### Selecting by band gap among crystals that contain indium

Among 12 crystals that contain indium, I wanted to find one with a band gap of 1.17 eV, allowing 0.05 eV. Rather than calculating all of them, I computed the band gap with SCAN in GPAW 26.7.0 for one candidate after another. The atomic positions and cell shapes are those obtained by an earlier relaxation with PBEsol.

The following table shows the mean atomic mass for each candidate, known in advance.

| candidate | structure | mean atomic mass (u) |
|---|---|---|
| GaInAs2 | P-4m2 | 84 |
| LiInS2 | Pmmm | 46 |
| In4Sb2AsP | P-42m | 101 |
| GaInSbAs | Pmm2 | 95 |
| Li3In2 | R-3m | 50 |
| Ga3InB2P6 | P3m1 | 44 |
| In2Ge2O7 | C2/m | 44 |
| Sc3InB | Pm-3m | 52 |
| InS | Pnnm | 73 |
| AlGaIn2P4 | Pm | 56 |
| In2AsP | Pmn2_1 | 84 |
| In2BiSb | P2_1/m | 140 |

My choice is guided by earlier results for crystals that contain indium, in which those with a higher mean atomic mass mostly show a smaller band gap.

1. For In2Ge2O7, the first candidate, I obtain 2.59 eV.
2. Since the value exceeds the target, the next candidate should have a higher mean atomic mass. I chose GaInSbAs (95 u) and obtained 0.00 eV.
3. The straight line through the previous two points meets the target at a mean atomic mass near 72 u. I chose InS, at 73 u, as the nearest remaining candidate and found 1.17 eV.

This crystal is the one sought, and three runs were enough to find it.